## Locating a given maximum atomic spin moment among sheets that contain manganese

The question addressed was which of 11 sheets that contain manganese would have a maximum atomic spin moment of 4.119 μB with a tolerance of 0.030 μB. Calculations with PBE in Quantum ESPRESSO 7.5 were performed on one candidate at a time. The table below gives the mean nearest-neighbour distance of every candidate, as known from previous calculations.

```
candidate    mean nearest-neighbour distance (Å)
MnBi2Te2S2                                 2.831
MnBi2Te2Se2                                2.889
MnI2                                       2.914
La2MnTe2Se2                                2.935
Mn2SbPSe6                                  2.439
MnBiSbTe4                                  2.979
MnSb2Te2Se2                                2.843
MnCl2                                      2.550
Mn2CrO6                                    1.917
MnFeP2Se6                                  2.309
MnFeP2S6                                   2.145
```

In earlier results for sheets that contain manganese, crystals whose mean nearest-neighbour distance was larger mostly also had a larger maximum atomic spin moment. Candidates were chosen with this in mind.

The first candidate was MnSb2Te2Se2, whose maximum atomic spin moment came out as 4.247 μB. The value lay above the target, so the search moved to a smaller mean nearest-neighbour distance. For MnBi2Te2S2, with 2.831 Å, the calculation gave 4.259 μB. The outcome for MnBi2Te2S2 did not follow the rule of thumb, showing that the mean nearest-neighbour distance was only a partial guide, and the search continued. To lower the result, a candidate with a smaller mean nearest-neighbour distance was selected, namely MnCl2 (2.550 Å). It gave 4.392 μB. Contrary to the rule of thumb, the calculation for MnCl2 led away from the target. The mean nearest-neighbour distance was therefore not a complete guide. Being too high, the result led to the choice of MnFeP2Se6, a crystal with a smaller mean nearest-neighbour distance of 2.309 Å, which yielded 4.130 μB. At 4.130 μB, the result for MnFeP2Se6 met the target of 4.119 μB. In total, four runs had been made.